For Nb4AlC3 (P6_3/mmc), the volume per atom is to be brought to 13.100 Å³, within 0.010 Å³, by choice of strain along [1-100] under uniaxial stress. Each run is a calculation with PET-OMat-S in UPET. Only the following settings are available for calculation: -1.5, -0.75, 0, +0.75 and +1.5 %.

At 0 %, the first run yields 13.153 Å³.

The last result is too high, and stretching a crystal usually gives it more volume. Accordingly, -1.5 % is tried next. It yields 13.058 Å³.

The linear estimate from the last two runs is about -0.84 %. The next run is at the nearest setting, -0.75 %, and gives 13.106 Å³.

The tolerance is met, so no further run is needed.